# Which of the single layers has the wanted effective electron mass?

The question is which of 11 single layers has an effective electron mass of 1.404 mₑ, within 0.050 mₑ. It is answered by calculating the effective electron mass of the candidates one by one, with revPBE in GPAW. The structures were not relaxed in these calculations. They had already been relaxed with PBEsol.

From earlier calculations, the band gap is already available for every candidate. These values are shown below.

```
candidate      band gap (eV)
BiSbAs2Te3Se3          0.677
HfSn2S6                1.109
Pb3ICl5                3.018
Bi2SbAsTe3Se3          0.860
HfS2                   1.160
HfSe2                  0.445
Bi3SbTe3Se3            0.923
MnPbI2Cl2              2.010
Ba3ICl5                5.071
SbAs3Te3Se3            0.666
HfO2                   4.957
```

From earlier results it is known that, for single layers, the effective electron mass is mostly larger when the band gap is larger. This rule, which is limited to single layers, is followed here.

A value of 0.109 mₑ is obtained for Bi3SbTe3Se3, the first candidate. A larger band gap should bring the value up, so HfO2 is chosen, with 4.957 eV. Its result is 1.439 mₑ. This crystal is therefore the one that was looked for, and the search is complete.